# A wanted minimum direct gap among crystals of three elements

I look for a minimum direct gap of 4.3 eV, within 0.1 eV, among 10 crystals of three elements. Each candidate is calculated separately with WC in GPAW. Structural relaxation was done separately, with PBEsol.

Each candidate with its known mean atomic mass:

| candidate | structure | mean atomic mass (u) |
|---|---|---|
| Al2SbP | R3m | 52 |
| AlGaO3 | C2/m | 29 |
| Cu3AgO2 | Cmce | 55 |
| NaIO4 | I4_1/a | 36 |
| Ga2AsCl | Pmn2_1 | 62 |
| MgV2O6 | C2/m | 25 |
| Na2SiO3 | Cmc2_1 | 20 |
| SiGeS4 | I-4 | 38 |
| AlInP2 | P-4m2 | 51 |
| ScGa3O6 | Cm | 35 |

Among crystals of three elements, a higher mean atomic mass has mostly gone with a smaller minimum direct gap in earlier results. This guides my choice. The first calculation, for MgV2O6, gives 2.7 eV. Below target. The next choice is Na2SiO3, with a lower mean atomic mass of 20 u, giving 4.3 eV. That is the crystal sought. I needed two runs to find it.